# Searching among sheets that contain bismuth for a target minimum direct gap

Which of 9 sheets that contain bismuth has a minimum direct gap of 1.53 eV, within 0.03 eV? The minimum direct gap is calculated for one candidate at a time, with revPBE+D3(BJ) in CP2K. For each candidate, the mean nearest-neighbour distance has already been calculated. These values are collected in the following table.

| candidate | form | mean nearest-neighbour distance (Å) |
|---|---|---|
| Bi2Te3 | single layer | 3.09 |
| BiIO | 3 layers | 2.70 |
| AgBiP2Te6 | single layer | 2.55 |
| Bi2Se3 | single layer | 2.90 |
| Bi4Te3S3 | single layer | 2.87 |
| AgBiP2Se6 | single layer | 2.34 |
| BiSbTe2Se | 2 layers | 3.01 |
| Bi4Te3Se3 | single layer | 2.95 |
| Bi2S3 | single layer | 2.78 |

Among sheets that contain bismuth, a larger mean nearest-neighbour distance has mostly been found together with a smaller minimum direct gap in earlier results. The search makes use of this. For Bi4Te3S3, taken first, the result is 1.44 eV. The value is below the target, which points to a smaller mean nearest-neighbour distance. Accordingly, Bi2S3 (mean nearest-neighbour distance 2.78 Å) is calculated and gives 1.51 eV. Since this is within the tolerance, this crystal is the one that was looked for.